CsK3Cl4 (Pm-3m): setting the volume per atom by means of the biaxial strain in the (001) plane

Which biaxial strain in the (001) plane brings the volume per atom of CsK3Cl4 (Pm-3m) to 34.6 Å³, within 0.1 Å³, was established by successive CHGNet 0.3.0 calculations with the chgnet package. Only the settings -1.6, -0.8, 0, +0.8 and +1.6 % can be examined, as the runs are restricted to these values.

A first run at +1.6 % produces 36.2 Å³. It is known that stretching a crystal usually gives it more volume. As the result so far was too high, the search continued with 0 %, yielding 35.4 Å³. A straight line through the last two results reaches the target at about -1.60 %. The nearest available setting is -1.6 %, which gives 34.6 Å³. This is close enough to the target of 34.6 Å³, and the search ended after three runs.